Determination of the volume per atom at which Mn (fcc) attains a target pressure

The volume per atom at which the pressure of Mn (fcc) reaches -10.7 GPa, within 2.0 GPa, was sought by calculations at the revPBE level with VASP. For this search, computations are limited to the settings 10.039, 10.476, 10.912, 10.913 and 11.349 Å³.

The first run, at 10.476 Å³, gave 12.0 GPa. So far the result is too high. It is known that a smaller volume means a higher pressure. Accordingly, 10.912 Å³ is chosen as the next setting, and 0.1 GPa is obtained. A straight line through the last two runs reaches the target at about 11.308 Å³. The nearest available setting, 11.349 Å³, was used next and gave -9.5 GPa. The target of -10.7 GPa is thus met within the tolerance, and the search is ended after three runs.